Among 14 crystals that contain vanadium, we look for one with a volume per atom of 10.26 Å³, within 0.20 Å³. We calculate candidates one by one with PBE in GPAW.

Our starting point is the mean atomic mass of each candidate, listed below.

| candidate | mean atomic mass (u) |
|---|---|
| HfTa2NbV2C4 (Pc) | 78.32 |
| VWB2 (Pmm2) | 64.10 |
| VSi2C3 (P3m1) | 23.86 |
| VBi2AsO8 (I-4) | 55.98 |
| VPd3 (Cu3Au type) | 92.55 |
| VRu4Ge (P-6) | 87.98 |
| HfTaVC3 (C2/c) | 74.40 |
| HfVAlC (P-6m2) | 67.11 |
| VWB4 (P-6m2) | 46.34 |
| CaV2O6 (Fm-3m) | 26.44 |
| HfVAl2Sb2 (F222) | 87.82 |
| HfV3O8 (P2/m) | 38.28 |
| V4P2C (P-62m) | 39.68 |
| TiVW2Si4 (Pmm2) | 72.35 |

Among crystals that contain vanadium, a higher mean atomic mass mostly goes with a larger volume per atom, according to earlier results. This guides our next pick.

Our first choice, VPd3, yields 14.80 Å³. The value is too high. Next comes VWB4, whose mean atomic mass of 46.34 u is lower, and it gives 8.82 Å³. We fit a straight line to the last two results and read off a mean atomic mass of about 57.47 u. Next is VBi2AsO8, whose mean atomic mass of 55.98 u is closest. It gives 13.12 Å³. With a target of 10.26 Å³, the results and the search rule bound the mean atomic mass below by 46.34 u and above by 55.98 u. No untried candidate lies within these bounds, so the search stops after three runs without a result. The closest result is that of VWB4, 8.82 Å³.